### Locating the biaxial strain in the (001) plane at which AlGa2BN4 (P-42m) reaches a target elastic constant C13

The aim is to find the biaxial strain in the (001) plane that brings the elastic constant C13 of AlGa2BN4 (P-42m) to 159.8 GPa, within 0.6 GPa. We answer this with PBEsol in Quantum ESPRESSO 7.5. The available settings are limited to 0, +0.75, +1.5 and +2.25 %.

The first run, at 0 %, gives 167.8 GPa. Because the first run already sits at the end of the available range and its result is too high, the search continues on the one remaining side with +1.5 %, which yields 160.1 GPa. The search therefore ends after two runs, since the result falls within the tolerance.